# Tuning the volume per atom of NiPtSiGe (Pm) by biaxial strain in the (010) plane

The task is to find the biaxial strain in the (010) plane at which the volume per atom of NiPtSiGe (Pm) reaches 14.40 Å³, within 0.02 Å³. This is determined by calculations with PBE in the unnamed code. Only the settings -2, -1, 0, +1 and +2 % can be run.

At 0 %, the calculated value is 14.59 Å³.

Given that the present value is too high and that stretching a crystal usually gives it more volume, the appropriate next setting is −2 %. It gives 14.35 Å³.

The runs at −2 % and 0 % enclose the target. The intermediate setting −1 % gives 14.47 Å³.

Of the available settings, −2 % and −1 % are neighbours whose results lie on either side of the target of 14.40 Å³, both outside the tolerance. −2 % gives the closest value, 14.35 Å³. The target would be reached at about −1.6 % on a straight line between the two results.